AgPt3 (Cu3Au type) and its volume per atom: a scan of strain along [001] under uniaxial stress

This entry records a search for the strain along [001] under uniaxial stress that brings the volume per atom of AgPt3 (Cu3Au type) to 15.908 Å³, with a tolerance of 0.005 Å³. Each run uses PET-OMat-S in UPET. Results can only be obtained for -4.5, -3, -1.5 and 0 %.

Starting at -1.5 %, the result is 15.944 Å³.

At this stage the result is too high. It is known that stretching a crystal usually gives it more volume, so the search moved to -4.5 %, which gave 15.887 Å³.

The last two runs, joined by a straight line, reach the target at approximately -3.4 %. The next run is therefore at -3 %, which gives 15.911 Å³.

As this is within the tolerance around the target, the search ends.